The search covers 14 crystals that contain tantalum and seeks a shear modulus of 38.1 GPa, within 5.0 GPa, using PET-OMat-S in UPET for one candidate after another.

For each candidate, the volume per atom is already known from earlier calculations:

| candidate | volume per atom (Å³) |
|---|---|
| Hf6TaB7 (C2/m) | 13.8 |
| Rb2TaCl6 (Fm-3m) | 30.4 |
| Ti3Ta3Si2C4 (P3m1) | 12.6 |
| TaAlNiRu (P4mm) | 14.2 |
| TaIrRuGe (P4mm) | 15.1 |
| TaPb2BiO6 (C2/m) | 15.4 |
| TaCo4Mo (F-43m) | 12.3 |
| Zr3Ta3In4 (Amm2) | 21.3 |
| HfTa2C3 (I4/mmm) | 11.6 |
| Ta5CrC6 (C2/m) | 10.9 |
| TiTaAl4 (Amm2) | 16.0 |
| HfTaNb2N4 (P2/m) | 11.2 |
| TaNbC (Pm) | 14.1 |
| TaVO4 (P2_1/c) | 11.6 |

The search relies on a trend from earlier results for crystals that contain tantalum: where the volume per atom is larger, the shear modulus is mostly lower.

The search starts with Hf6TaB7, whose shear modulus comes out at 79.3 GPa. The result exceeds the target. The search moves to a larger volume per atom and takes TaPb2BiO6 (15.4 Å³), which gives 39.2 GPa. The crystal therefore fits the target, which ends the search.